## A search of crystals of three elements for a given effective electron mass

Which of 10 crystals of three elements reaches an effective electron mass of 0.258 mₑ, within 0.010 mₑ? Candidates are calculated one after another with LDA in CP2K 2026.2. Geometries come from an earlier relaxation with PBEsol.

The candidates and their minimum direct gaps, from earlier calculations:

| candidate | structure | minimum direct gap (eV) |
|---|---|---|
| AlSbO4 | P3_121 | 2.7 |
| GeSn3O8 | C2/m | 0.7 |
| Al3In2As5 | R3m | 0.6 |
| AlGa3O6 | R3 | 3.4 |
| Al5Ga2N7 | R3m | 3.1 |
| Si3SnO8 | R3m | 3.0 |
| GaAlN2 | Pmc2_1 | 3.0 |
| Ge3N2O3 | Cmc2_1 | 1.2 |
| SiGe5N8 | I-4 | 2.2 |
| GaInSe2 | Pmn2_1 | 1.0 |

For crystals of three elements, earlier results link a larger minimum direct gap to a larger effective electron mass in most cases. This trend guides which candidate comes next.

Starting with Al3In2As5, the calculated effective electron mass is 0.049 mₑ. The value is too low. Ge3N2O3, whose minimum direct gap is larger at 1.2 eV, gives 0.203 mₑ. To raise the value, SiGe5N8 (minimum direct gap 2.2 eV, so larger) is tried: 0.262 mₑ. This is close enough to 0.258 mₑ. The crystal sought has been found after three runs.